# Tuning the basal-plane lattice thermal conductivity at 300 K of BAsO4 (I-4) through the pressure

The aim is to find the pressure at which the basal-plane lattice thermal conductivity at 300 K of BAsO4 (I-4) reaches 27.96 W/(m K), within 0.50 W/(m K). Calculations with PBEsol in VASP 6.6.1 are used to answer this. Only the settings 0, 2.5, 5 and 10 GPa were available for the runs.

At 0 GPa, the first calculation gives a value of 37.22 W/(m K). The opening run sat at one end of the available settings, and the value it produced was too high. The remaining candidates all lie on one side, so 2.5 GPa comes next. Its result is 35.93 W/(m K).

The result moved toward the target without reaching it, and we continue to 5 GPa, which yields 32.93 W/(m K). According to a straight line through the previous two runs, the target lies at about 9.1 GPa. At 10 GPa, the setting closest to this, the calculation gives 27.80 W/(m K). This meets the target of 27.96 W/(m K) within the tolerance, so the search stops after four runs.